Tuning the volume per atom of Y2Ge2Te5 (P-3m1) through the strain along [1-100] under uniaxial stress

This study searches for the strain along [1-100] under uniaxial stress that brings the volume per atom of Y2Ge2Te5 (P-3m1) to 30.817 Å³, to within 0.010 Å³, using rev-vdW-DF2 calculations in VASP. Only the settings -1.5, -1, -0.5 and 0 % were available for the runs.

At 0 %, the first calculation gives a value of 30.901 Å³. At this point the result is too high. It is known that stretching a crystal usually gives it more volume. This points the search toward -0.5 %, where the value is 30.822 Å³. This is within the tolerance of the target, so the search ends here.